# Matching a chosen band gap within a set of crystals that contain gallium

We calculate the band gap of 9 crystals that contain gallium with LDA in ABINIT, one candidate at a time, until one comes within 0.060 eV of 0.371 eV. The structures used here were relaxed beforehand with r2SCAN.

To guide the choice, here is the known mean atomic mass of each candidate.

```json
[
  {"candidate": "GaN", "structure": "NiAs type", "mean atomic mass (u)": 41.87},
  {"candidate": "YGa5N6", "structure": "P-3m1", "mean atomic mass (u)": 43.46},
  {"candidate": "GaInAg2S4", "structure": "I-42m", "mean atomic mass (u)": 66.07},
  {"candidate": "GaAu2BiO4", "structure": "P-3m1", "mean atomic mass (u)": 92.08},
  {"candidate": "Sc2AlGaO6", "structure": "Cm", "mean atomic mass (u)": 28.26},
  {"candidate": "GaRu", "structure": "CsCl type", "mean atomic mass (u)": 85.40},
  {"candidate": "Al3GaSb4", "structure": "P-43m", "mean atomic mass (u)": 79.71},
  {"candidate": "ScAl2GaP4", "structure": "Pm", "mean atomic mass (u)": 36.57},
  {"candidate": "Ga2In2AsN3", "structure": "P3m1", "mean atomic mass (u)": 60.75}
]
```

Among crystals that contain gallium, a higher mean atomic mass has mostly gone with a smaller band gap in earlier results, and the search uses this to choose candidates.

For GaInAg2S4, the first candidate, we get 0.246 eV. That is too low, so we move to a crystal with a lower mean atomic mass: Ga2In2AsN3, at 60.75 u. It gives 0.000 eV. With Ga2In2AsN3, the result moved away from the target. The mean atomic mass is a useful guide here, but not a complete one. Since we fell short, the next choice is YGa5N6, with a lower mean atomic mass of 43.46 u. Its result is 0.403 eV. That matches 0.371 eV within the tolerance, so this crystal is the one, found after three runs.